### Screening films that contain tin for a target electron affinity

This section follows a search through 11 films that contain tin for an electron affinity of 5.93 eV, with a tolerance of 0.09 eV, where each candidate was calculated in turn with SCAN in VASP. Each structure entered these calculations after a prior relaxation with r2SCAN.

Earlier calculations give the band gap of every candidate, and these values are collected in the following table.

```
candidate,crystal structure,film,band gap (eV)
Si3Sn(100),P2/m,"17.1 Å, H-capped",0.6
CdSnAs2(110),I-42d,8.6 Å,0.8
SrAlSnH(11-20),P3m1,8.9 Å,0.5
Si4GeSn(11-20),P3m1,"6.1 Å, H-capped",1.7
Ge2SnN4(010),P2_1/m,4.8 Å,0.3
ZnSnAs2(110),I-42d,8.3 Å,0.6
KSn2AsBr2(11-20),P-6m2,8.3 Å,0.8
Sr2TiSnO6(100),I4/m,11.2 Å,3.1
Ba2SnPbO6(100),I4/m,11.8 Å,0.5
Cd2Sn3O8(110),C2/m,10.9 Å,1.4
SiSn(100),Imm2,"8.4 Å, H-capped",1.3
```

Since earlier results for films that contain tin mostly pair a larger band gap with a smaller electron affinity, candidates were chosen with this in mind. Starting with Sr2TiSnO6(100), the calculation yields 3.48 eV. As the result falls short of the target, SiSn(100), with a smaller band gap of 1.3 eV, is calculated next and gives 3.39 eV. That SiSn(100) moves the result away from the target shows that the band gap is not the only factor at work, and the search carries on. Being too low, the result leads to Ge2SnN4(010), a candidate with a smaller band gap of 0.3 eV. Its calculation gives 5.87 eV. That matches 5.93 eV within the tolerance, so this crystal is the one being looked for.